To find which of 12 crystals that contain indium reaches a minimum direct gap of 0.93 eV within 0.10 eV, we ran r2SCAN+rVV10 calculations in the unnamed plane-wave code, one candidate at a time.

Each candidate's mean nearest-neighbour distance had been calculated earlier. These values are given below.

| candidate | mean nearest-neighbour distance (Å) |
|---|---|
| ZnIn2SnO6 (R3) | 2.047 |
| YScInN3 (P3m1) | 2.313 |
| InS (P-6m2) | 2.521 |
| GaInTe2 (P6_3mc) | 2.683 |
| AlGa3In2N6 (P3m1) | 1.955 |
| Al11InO17 (P6_3/mmc) | 1.827 |
| Ca2TaInO6 (P4/mmm) | 2.115 |
| In6Se5S (Cm) | 2.614 |
| ScIn3O6 (R3) | 2.099 |
| TaInO4 (P2/c) | 1.959 |
| ScInN2 (P4/mmm) | 2.280 |
| Sc4InN5 (Immm) | 2.232 |

Earlier results had shown that, for crystals that contain indium, the mean nearest-neighbour distance and minimum direct gap mostly move in opposite directions, a larger mean nearest-neighbour distance going with a smaller minimum direct gap. This informed the choice.

First calculated was InS, with a minimum direct gap of 1.21 eV.

The value was above the target. We moved to a larger mean nearest-neighbour distance and took In6Se5S (2.614 Å), which gave 0.86 eV.

It was within the tolerance, so this crystal was the one sought and the search stopped.